Sc3InO6 (Cm): biaxial strain in the (010) plane required for a target mean nearest-neighbour distance

The biaxial strain in the (010) plane is sought at which Sc3InO6 (Cm) has a mean nearest-neighbour distance of 2.0555 Å, within 0.0020 Å, using calculations with PBEsol in SIESTA 5.4.2. Calculations are available only at 0, +1.2, +2.4 and +3.6 %.

The initial run at 0 % yields 2.0437 Å. It is known that stretching a crystal usually moves its atoms apart. As the current value is too low, the next run uses +2.4 % and gives 2.0641 Å.

Drawn through the last two runs, a straight line meets the target at about +1.4 %. The next run is at +1.2 %, the nearest setting, and gives 2.0545 Å. The search thus ends after three runs, the target of 2.0555 Å being met within the tolerance.